**Screening crystals that contain indium by minimum direct gap**

Calculations with PBEsol in FLEUR MaX-R8.1 search 10 crystals that contain indium for a minimum direct gap of 1.230 eV, within 0.050 eV, one candidate at a time. The crystal structures rest on a relaxation with r2SCAN, carried out before the present calculations.

The known mean atomic mass of the candidates is collected in the following table.

```
candidate     structure  mean atomic mass (u)
Y2AlInN4           P3m1                 46.96
Sc3Al2InN6           C2                 32.31
ScInN2           P4/nmm                 46.95
In3AsP2           I-4m2                 80.22
LiInO2         I4_1/amd                 38.44
InP         zinc blende                 72.90
ScIn3Bi2N6           C2                 74.28
ScAlIn2N4            Cm                 44.70
Y3InN4             R-3m                 54.70
In2TeS           Pmn2_1                 97.32
```

The choice follows a trend from earlier results for crystals that contain indium: those with a higher mean atomic mass mostly have a smaller minimum direct gap.

1. First in line is ScIn3Bi2N6, with a calculated minimum direct gap of 0.496 eV.
2. That is too low, so the next candidate has a lower mean atomic mass: Y3InN4, at 54.70 u. It gives 1.387 eV.
3. To bring the result down, the next candidate is InP, whose mean atomic mass of 72.90 u is higher. It gives 0.498 eV.

This search ends without success. Judging by the guiding rule and the results to date, the wanted crystal should show a mean atomic mass from 54.70 u to 72.90 u. The candidates not yet tried all lie outside that interval. The closest value comes from Y3InN4: 1.387 eV.